Finding the biaxial strain in the (010) plane at which In5As3P2 (Imm2) has a given band gap

Exercise: at which biaxial strain in the (010) plane does the band gap of In5As3P2 (Imm2) reach 0.73 eV, within 0.01 eV? We answer this with calculations using HSE06 in VASP. The atomic positions and cells had already been relaxed with r2SCAN. Only the following settings can be computed: -0.75, 0, +0.75 and +1.5 %.

First, a run at 0 %. This gives 0.71 eV. We are too low, but one run cannot show the way. The next run is at +0.75 %. It gives 0.65 eV. This is further from the target than before. So we go the other way, to −0.75 %. There we get 0.73 eV. The result lies within the tolerance. We are done after three runs.

The table below lists all runs described above, in the order in which they were made.

```
strain (%)  band gap (eV)
0                    0.71
0.75                 0.65
−0.75                0.73
```